Using LDA in the unnamed code, we search for the shear strain between [001] and [110] at which the minimum direct gap of MgO (rock salt) lies within 0.01 eV of 4.88 eV. In this exercise the calculations can be carried out only at the settings 0, +1.8, +3.6 and +5.4 %, so the answer must be chosen from among these values.

At +1.8 %, the starting point, the result is 4.96 eV. We are above the target and do not yet know the direction to move in, so we calculate at 0 % as well and get 5.04 eV. The straight line through the two latest runs meets the target at about +3.6 %. Taking the nearest available setting, +3.6 %, we find 4.88 eV. At +3.6 % we obtain 4.88 eV, within the tolerance of the target, and the search is complete after three runs.

To close the exercise, the table below summarizes each run in the sequence in which it was made.

| strain (%) | minimum direct gap (eV) |
|---|---|
| 1.8 | 4.96 |
| 0 | 5.04 |
| 3.6 | 4.88 |